We look for the strain along [0001] under uniaxial stress at which the density of WMo2N3 (P-3m1) reaches 11.681 g/cm³, within 0.008 g/cm³, and answer this with PBEsol calculations in VASP 6.6.1. We restrict the search to -1, 0, +1 and +2 %, since the setup allows runs at these settings only.

Our first run uses 0 % and returns 11.724 g/cm³. The last run leaves the value too high. It is known that stretching a crystal usually lowers its density. Accordingly, the next run takes +2 %, giving 11.626 g/cm³. A straight line through the last two runs reaches the target at about +0.9 %. The nearest available setting is +1 %, and it gives 11.676 g/cm³. The search ends here: +1 % gives 11.676 g/cm³, which meets the target.

For reference, the table below gives each run described so far, in the order of execution.

```
strain (%)  density (g/cm³)
0                    11.724
2                    11.626
1                    11.676
```